Determination of the biaxial strain in the (0001) plane that yields a prescribed volume per atom in GaIn3Se4 (P3m1)

The aim is a volume per atom of 28.910 Å³ for GaIn3Se4 (P3m1), with a tolerance of 0.080 Å³. The required biaxial strain in the (0001) plane is located by a series of PBE+D3(BJ) calculations in VASP 6.6.1. The settings considered here are restricted to -2, -1, 0, +1 and +2 %.

The first run, at 0 %, yields 28.206 Å³. It is known that stretching a crystal usually gives it more volume. With the current value too low, the calculation was therefore repeated at +1 %, which yielded 28.595 Å³.

A linear estimate from the last two runs places the target near +1.8 %. The closest setting available is +2 %, and it yields 28.953 Å³. With this value, the target of 28.910 Å³ is met within the tolerance, so the search was ended after three runs.

In the table below, the runs are reproduced in the order in which they were made.

| strain (%) | volume per atom (Å³) |
|---|---|
| 0 | 28.206 |
| 1 | 28.595 |
| 2 | 28.953 |